**Looking through crystals that contain strontium for the right bulk modulus**

The question was which of these 12 crystals that contain strontium reaches a bulk modulus of 91.3 GPa, give or take 4.0 GPa. I worked through them one by one with MACE-MPA-0 in MACE.

Earlier calculations give the volume per atom for each candidate, as follows:

| candidate | structure | volume per atom (Å³) |
|---|---|---|
| BaSrZrPbO6 | P4_2/mmc | 15.6 |
| SrRuSO2 | P4/mmm | 16.1 |
| Sr2NbRuO6 | C2/m | 13.1 |
| Sr2TiOsS6 | I4/m | 21.0 |
| BaSrHfTiO6 | Pmm2 | 13.8 |
| SrZrNi2Sb2 | R3m | 22.9 |
| SrTiRu2Si2 | P4mm | 20.1 |
| SrSc2HfO6 | Pmc2_1 | 12.4 |
| Sr3Nb2SnO9 | P4/mmm | 13.8 |
| KSrIn3P4 | P-43m | 31.2 |
| BaSrTiMnO6 | Pmmm | 12.4 |
| Sr2SnPbO6 | P4/mmm | 14.9 |

I chose with one rule in mind: for crystals that contain strontium, earlier results show the volume per atom and the bulk modulus mostly move in opposite directions, so a larger volume per atom points to a lower bulk modulus.

1. The first candidate was SrTiRu2Si2. Its bulk modulus is 69.5 GPa.
2. As the last result was too low, the search moved to a smaller volume per atom and took SrRuSO2 (16.1 Å³), giving 93.7 GPa.

So this is the crystal I was looking for, and I stopped after two runs.